## Search among films with (110) faces for a target electron affinity

Which of 11 films with (110) faces has an electron affinity of 3.468 eV, within 0.090 eV? The electron affinity is calculated with HSE06 in VASP, one candidate at a time. Structures used here come from an earlier relaxation with PBEsol.

The following values of band gap come from earlier calculations on the candidates.

```
candidate,crystal structure,film,band gap (eV)
Zn2SeO(110),–,"8 Å, O at the surface",1.6
Cs2Ga2Br3Cl3(110),Fmm2,15.0 Å,1.7
ScPdSb(110),half-Heusler,8.9 Å,0.4
TiSiO4(110),Imm2,14.6 Å,2.0
ZnTe(110),zinc blende,17.2 Å,2.5
Lu2Si2O7(110),C2/m,5.3 Å,5.2
Hg2SeS(110),–,"9 Å, S at the surface",1.3
BN(110),zinc blende,5.1 Å,4.0
GaAs(110),zinc blende,8.0 Å,1.7
TiO2(110),C2/m,10.7 Å,4.3
NaBr(110),rock salt,4.2 Å,5.0
```

Among films with (110) faces, a larger band gap has mostly gone with a smaller electron affinity in earlier results. The choice of the next candidate relies on this, within films with (110) faces only.

A first calculation for Lu2Si2O7(110) yields 2.419 eV.

This is too low, so a crystal with a smaller band gap is next: BN(110), with 4.0 eV. It gives 3.430 eV.

The search stops here, since this crystal meets the target. Total: two runs.